Which pressure brings the minimum direct gap of CS2 (rutile) to 2.901 eV, within 0.040 eV, can be answered with HLE16 calculations in VASP, and that is what was done here. Before these calculations, all structures had been relaxed with HSE06+D3. The calculations can only be done at 0, 2, 4 and 6 GPa, not at values in between.

The search begins at 6 GPa, which gives 2.730 eV.

The first run used the setting at the very end of the range, and its result was too low, so the search continued with the settings on the only side left, beginning with 2 GPa. It gave 3.127 eV.

A straight line through the last two runs reaches the target at about 4.3 GPa. The nearest available setting is 4 GPa, which gives 2.897 eV.

That is within the tolerance of the target, so the search stops here.